For Li2TaNbO6 (R-3) we are looking for the biaxial strain in the (0001) plane that gives a strain normal to the plane of -1.88 %, with a tolerance of 0.20 %. The calculations use MACE-MPA-0 in MACE 0.3.16. Keep in mind that runs are possible only at -2.4, -1.2, +1.2 and +2.4 %, and at no other setting.

A first run at -2.4 % gives 1.85 %. Here the physics tells us where to go: a crystal that is stretched in a plane usually gets thinner across it. Our value is too high, so we step to +1.2 % and get -0.90 %. From the last two runs, a linear estimate says about +2.5 %. We go to +2.4 %, as close as we can get, and the result is -1.77 %. That is within the tolerance, and the search stops after three runs.